The strain along [11-20] under uniaxial stress is varied until the density of Li2CuN (P3m1) equals 3.526 g/cm³ to within 0.005 g/cm³. Each run is a calculation with PBEsol in VASP. Runs can be carried out at 0, +1.5, +3 and +4.5 % only.

The first run, at 0 %, gives 3.553 g/cm³. The present value is too high. As stretching a crystal usually lowers its density, the appropriate next setting is +3 %. The calculation at this setting gives 3.491 g/cm³. From the last two points, a linear estimate puts the target at roughly +1.3 %. Using +1.5 %, the nearest available setting, the calculation gives 3.523 g/cm³. This value agrees with the target of 3.526 g/cm³ within the tolerance, so no further run is required.